## Tuning the band gap of MgSiO3 (C2/c) by biaxial strain in the (001) plane

Target: a band gap of 7.22 eV for MgSiO3 (C2/c), within 0.02 eV. Calculations with PBE0 in VASP 6.6.1 search over biaxial strain in the (001) plane. All crystal structures had first been relaxed with r2SCAN. Available settings for runs: -3, -1.5, 0, +1.5 and +3 %, and none in between.

A first calculation at 0 % yields 7.35 eV. Too high so far. With a single run the direction is unknown, so +3 % is tried next: 7.21 eV. That meets the target of 7.22 eV within tolerance. The search stops here, after two runs.